# Screening sheets that contain tantalum for a crystal with a given density of states near the Fermi level

Target: a density of states near the Fermi level of 0.31 states/eV per atom, with a tolerance of 0.02 states/eV per atom. Candidates: 13 sheets that contain tantalum. Each is calculated in turn with rev-vdW-DF2 in VASP. Earlier calculations give the following values of mean nearest-neighbour distance for the candidates:

| candidate | form | mean nearest-neighbour distance (Å) |
|---|---|---|
| TiTaSnS6 | single layer | 2.4152 |
| TaSnSe4 | 2 layers | 2.6096 |
| TaMoO4 | single layer | 2.0533 |
| TaMoS4 | 2 layers | 2.4305 |
| HfTaSe2S2 | single layer | 2.5323 |
| TaMoTe4 | single layer | 2.7514 |
| TaNbPdS6 | single layer | 2.4079 |
| TaPtTe5 | single layer | 2.7398 |
| TaSnSe2S2 | 2 layers | 2.5350 |
| TaSe2 | single layer | 2.6037 |
| TaSnSeS3 | 2 layers | 2.4950 |
| TaSeS | 4 layers | 2.5188 |
| HfTaTe2S2 | single layer | 2.6024 |

We choose candidates with one rule in mind: in earlier results for sheets that contain tantalum, those with a larger mean nearest-neighbour distance mostly had a higher density of states near the Fermi level.

First up is TaSeS, which gives 0.79 states/eV per atom. The last value is too high. A smaller mean nearest-neighbour distance points to TaMoO4, at 2.0533 Å, which gives 0.31 states/eV per atom. The value is within the tolerance, so the search ends with this crystal after two runs.